### Tuning the lattice parameter b of HfO2 (Pca2_1) by share of Hf replaced by Zr

Calculations with r2SCAN, carried out in the unnamed plane-wave code, are used to find the share of Hf replaced by Zr that brings the lattice parameter b of HfO2 (Pca2_1) to 5.0400 Å, within 0.0020 Å. The data cover the settings 0, 25, 50, 75 and 100 % and no others.

Starting at 75 % yields 5.0624 Å. Too high, and with only one point the trend is unknown. A run at 25 % gives 5.0412 Å. The search is complete after two runs, since the result lies within the tolerance.